At which biaxial strain in the (001) plane does the minimum optical phonon frequency of ScNiSb (half-Heusler) reach 189 cm⁻¹, within 1 cm⁻¹? Calculations with PBEsol in VASP answer this. Calculations are available only at the following settings: 0, +0.75, +1.5 and +2.25 %.

At +1.5 %, the result is 194 cm⁻¹. Since the result is too high and one run cannot tell the direction, a second run follows at +2.25 %. It gives 189 cm⁻¹. This lies within the tolerance of the target, so the search ends after two runs.